How I found the share of K replaced by Ba for a chosen volume per atom in K (bcc)

I wanted to find the share of K replaced by Ba at which K (bcc) has a volume per atom of 70.714 Å³, give or take 0.200 Å³, and used PET-OMAD-S in UPET 0.3.1 to get there. I can only run the calculations at 0, 25, 50, 75 and 100 %, so the answer has to come from one of those settings.

First I tried 75 %. That gives 61.350 Å³.

This is below the target, but one run isn't enough to know where to go, so the second run was at 50 %, giving 65.857 Å³.

From a linear estimate on the last two runs, the target should be at about 23 %. I went with 25 %, the nearest option, and it gives 70.025 Å³.

Right direction, not far enough. Going on to 0 % gives 70.577 Å³.

That meets the target within the tolerance, after four runs.